### A search for a given electron affinity among single layers

Using CP2K with revPBE+D3(BJ), candidates from 12 single layers are calculated one by one until the electron affinity matches 3.553 eV within 0.200 eV. The crystal structures were relaxed beforehand with PBE+D3(BJ), a different method from the one used for these values. From earlier calculations, the band gap is already known for each candidate:

```
candidate    band gap (eV)
BaSnF4                4.36
GeSnSe4               0.29
Sb2S3                 1.35
GaSe                  2.09
Sb2S2O                0.33
HgSO4                 2.29
In6Te2Se3S            1.63
BiSb3Te4Se2           0.78
BiSb3Te6              0.84
SrH4O3                5.05
BiSbSe3               0.89
GeAsSe                1.93
```

To pick the next candidate, we use a trend seen in earlier results for single layers: a larger band gap mostly comes with a smaller electron affinity.

The search begins with In6Te2Se3S, whose electron affinity is 4.098 eV.

Too high. A larger band gap is needed, so GaSe (2.09 eV) is next, giving 3.679 eV.

The search among the candidates therefore ends with this crystal, whose result lies within the tolerance.